From a set of 14 films that contain gallium, a crystal with a minimum direct gap of 1.252 eV, within 0.080 eV, is to be found by successive PBE calculations with VASP.

Below, the candidates are given with the mean nearest-neighbour distance known from earlier calculations.

| candidate | crystal structure | film | mean nearest-neighbour distance (Å) |
|---|---|---|---|
| AlGa2Sb3(11-20) | P3m1 | 8.8 Å | 2.68 |
| GaIn2As3(100) | Imm2 | 6.4 Å | 2.55 |
| AlGaPN(11-20) | P3m1 | 7.0 Å | 1.99 |
| Ga3SbAsP(010) | Cm | 8.2 Å | 2.44 |
| Ga2O3(0001) | R-3c | 9.1 Å | 1.90 |
| Ga4SbAsP2(11-20) | – | 8 Å, As at the surface | 2.42 |
| AlGa2N3(010) | Imm2 | 4.8 Å | 1.87 |
| GaInAsN(11-20) | P3m1 | 7.4 Å | 2.17 |
| Ga2In3Sb4As(11-20) | R3m | 9.0 Å | 2.69 |
| Al2GaAs2P(100) | I-4m2 | 4.0 Å | 2.37 |
| GaAl3N4(010) | Cm | 6.3 Å | 1.84 |
| Ga4InSb2As3(010) | Imm2 | 8.5 Å | 2.55 |
| Sc3Al2GaN6(11-20) | – | 9 Å, Ga at the surface | 2.04 |
| AlGa2P2N(010) | Cm | 7.3 Å | 2.05 |

Candidates are selected on the basis that, for films that contain gallium, earlier results mostly link a larger mean nearest-neighbour distance with a smaller minimum direct gap.

Ga2O3(0001) is calculated first and gives 2.658 eV. A larger mean nearest-neighbour distance is sought next because the value is too high, and GaIn2As3(100), with a mean nearest-neighbour distance of 2.55 Å, gives 0.871 eV. From a straight line through the two most recent results, a mean nearest-neighbour distance of about 2.41 Å is expected to meet the target. Ga4SbAsP2(11-20) (2.42 Å) comes closest among those left and gives 1.290 eV. With this value, the target of 1.252 eV is reached, and this crystal was taken as the answer after three runs.